Mg2C3 (Pnnm): reaching a target mean nearest-neighbour distance by varying the biaxial strain in the (001) plane

For Mg2C3 (Pnnm), the task is to find the biaxial strain in the (001) plane at which the mean nearest-neighbour distance comes to 1.6614 Å, give or take 0.0010 Å. The runs were done with r2SCAN+rVV10 in VASP. One thing to be aware of is that the setting cannot be varied freely. Runs are possible at -3.6, -2.4, -1.2 and 0 % and at no other values.

A first run at 0 % gives 1.6691 Å. The current result is too high, and stretching a crystal usually moves its atoms apart. Putting those two together, the next setting to try was -2.4 %. It gave 1.6544 Å. If the value changed linearly, the target would be reached near -1.3 %. So the next run is at -1.2 %, the nearest setting available, giving 1.6612 Å. Since this is within the tolerance, the search is finished, with three runs in total.